BaTiO3 (P6_3/mmc): finding the strain along [1-100] under uniaxial stress that gives a chosen uniaxial stress

The aim here is to find the strain along [1-100] under uniaxial stress that gives BaTiO3 (P6_3/mmc) a uniaxial stress of −2.3 GPa, within 0.5 GPa. I ran the calculations with r2SCAN in the unnamed plane-wave code. The available settings are -2, -1, +1 and +2 %. No runs are possible between or beyond these values.

The search began at +1 %, with a result of 2.3 GPa.

At this point the result was too high. It is known that more stretching needs more tensile stress, and that told me which side to search on. The next setting was −2 %, with a result of −5.0 GPa.

Following a straight line through the last two runs leads to about −0.9 %. The nearest available setting, −1 %, gave −2.4 GPa.

Since this lies within the tolerance, no further runs were needed. The search took three runs in total.

All runs mentioned so far are listed below in the order in which they were run.

```
strain (%)  uniaxial stress (GPa)
1                             2.3
−2                           −5.0
−1                           −2.4
```